# Screening films that contain sulfur by electron affinity

Here the question is which of 12 films that contain sulfur has an electron affinity of 2.978 eV, within 0.060 eV. To answer it, I calculate the electron affinity with HSE06 in the unnamed plane-wave code, one crystal at a time. For each candidate, the band gap is known from earlier calculations and is given here.

```
candidate       crystal structure    film  band gap (eV)
YS2(010)                     C2/m   4.3 Å          3.059
Ag2SO3(001)                P2_1/c   4.7 Å          3.613
AlCu2BS4(100)                 I-4  10.1 Å          1.770
Ca2SF2(11-20)               P-3m1   9.7 Å          3.929
GaAg2BS4(100)                 I-4   5.5 Å          2.583
Mg2ZnSe2S(100)             Cmc2_1  12.3 Å          3.629
Sc2TeS2(010)                 Immm  12.6 Å          1.925
CdAg2SiS4(100)              I-42m  11.0 Å          2.009
InAg2BS4(100)                 I-4   5.5 Å          2.129
Mg2InCuS4(100)              I-42m   8.4 Å          2.336
ZnAlPS(11-20)                 R3m  17.2 Å          2.683
BaTiS4(001)                  C2/c  11.1 Å          2.265
```

I choose the next candidate using a trend from earlier results: in films that contain sulfur, a larger band gap mostly comes with a smaller electron affinity. For Sc2TeS2(010), the first crystal I calculate, the result is 3.895 eV. The result lies above the target. Next I take ZnAlPS(11-20), with a larger band gap of 2.683 eV, and obtain 3.650 eV. To bring the value down, I go to a crystal with a larger band gap: YS2(010) (3.059 eV). It gives 2.966 eV. With this crystal I have found the one with 2.978 eV, after three runs in all.